Finding the strain along [001] under uniaxial stress that gives GaInN2 (P-4m2) a target band gap

We want to find the strain along [001] under uniaxial stress at which GaInN2 (P-4m2) has a band gap of 0.404 eV, to within 0.007 eV, using PBE in FLEUR. Structure relaxation was done separately with PBEsol before the calculations shown here. The calculations can only be carried out at -2.4, -1.2, 0, +1.2 and +2.4 %, so the answer has to come from among these settings.

Starting from 0 %, the result is 0.368 eV.

This is too low, and a single run does not tell us which way to go, so a second run is made at -2.4 %. It gives 0.428 eV.

A straight line through the last two runs reaches the target at about -1.4 %. The nearest available setting is -1.2 %, and it gives 0.401 eV.

That is close enough to the target of 0.404 eV, and no further runs are needed.